### AlN (wurtzite): biaxial strain in the (11-20) plane needed for a given mean nearest-neighbour distance

Looking for the biaxial strain in the (11-20) plane that gives AlN (wurtzite) a mean nearest-neighbour distance of 1.875 Å (within 0.002 Å). Using r2SCAN in VASP. The available settings are -2.4, -1.6, -0.8 and 0 %. Nothing in between can be run.

Run 1, at −1.6 %, gives 1.870 Å.

−0.8 % is next, because stretching a crystal usually moves its atoms apart and the value so far is too low. It gives 1.878 Å. None of the settings gives a result within the tolerance. The target, 1.875 Å, lies between the results of the neighbours −1.6 % and −0.8 %. −0.8 % is nearest, with 1.878 Å. A straight line between them gives about −1.10 % at the target.